Searching among crystals of space group R-3c for a target volume per atom

Out of 16 crystals of space group R-3c, we wanted the one whose volume per atom is 13.68 Å³, give or take 0.20 Å³. Each candidate was calculated in turn with SevenNet-l3i5+D3(BJ), using SevenNet 0.13.0. For each candidate, the mean atomic mass is already known, as listed below.

\begin{tabular}{lr}
\hline
candidate & mean atomic mass (u) \\
\hline
TaCuO3 & 58 \\
NbCuO3 & 41 \\
LuScO3 & 54 \\
YAlO3 & 33 \\
Ca4PdO6 & 33 \\
LaLuO3 & 72 \\
TaAgO3 & 67 \\
NaBiO3 & 56 \\
Al2O3 & 20 \\
Ga2O3 & 37 \\
LiAsO3 & 26 \\
SrCO3 & 30 \\
LuYO3 & 62 \\
LiNO3 & 14 \\
NaNO3 & 17 \\
KBe2BO3F2 & 17 \\
\hline
\end{tabular}

Among crystals of space group R-3c, a higher mean atomic mass has mostly gone with a larger volume per atom in earlier results. I used that to guide the choice.

1. I started with Al2O3, which gives 8.59 Å³.
2. Too low, so the next choice is a crystal whose mean atomic mass is higher. That is LaLuO3, at 72 u, and it comes out at 14.54 Å³.
3. A linear estimate from the last two runs gives a mean atomic mass of roughly 64 u. The nearest crystal still available is LuYO3 (62 u), with a result of 13.81 Å³.

That is close enough to 13.68 Å³, so the search stops with this crystal.